I sought, among 13 crystals that contain oxygen, a crystal with a band gap of 2.92 eV within 0.30 eV. The band gap was computed with HSE06+D3(BJ) in VASP, one candidate at a time. The geometries come from an earlier relaxation with PBEsol.

I list here the mean atomic mass of the candidates, a quantity already available for all of them.

| candidate | structure | mean atomic mass (u) |
|---|---|---|
| ZnAl2O4 | spinel | 26.2 |
| LaAgSO | P3m1 | 73.7 |
| Mg3ZnO4 | R-3m | 25.3 |
| Ga2O3 | R-3c | 37.5 |
| InAu3O2 | Pmma | 123.0 |
| AgO | P4_2/mmc | 61.9 |
| LiO | P4_2/mmc | 11.5 |
| SiGeO4 | P6_3mc | 27.5 |
| NaCuO | I4/mmm | 34.2 |
| Al2O3 | R-3c | 20.4 |
| In2O3 | R-3c | 55.5 |
| GeO2 | P6_222 | 34.9 |
| SiO2 | P3_121 | 20.0 |

In earlier results for crystals that contain oxygen, the mean atomic mass and the band gap have mostly moved in opposite directions, a higher mean atomic mass going with a smaller band gap. I follow this trend in picking the next candidate.

I began with Al2O3, for which the band gap comes out as 7.99 eV.

Too high. The next choice is therefore LaAgSO, with a higher mean atomic mass of 73.7 u. Its result is 1.10 eV.

On a linear estimate, the target corresponds to a mean atomic mass of about 59.6 u. Among the candidates not yet tried, AgO is closest with 61.9 u. Its result is 0.00 eV.

With AgO the value went the wrong way, against the expected tendency. Clearly the mean atomic mass does not settle the matter alone, and the search goes on. As the value is too low, I went on to NaCuO, whose mean atomic mass of 34.2 u is lower. The calculation gives 2.63 eV.

That matches the target of 2.92 eV, and the search among the crystals is complete.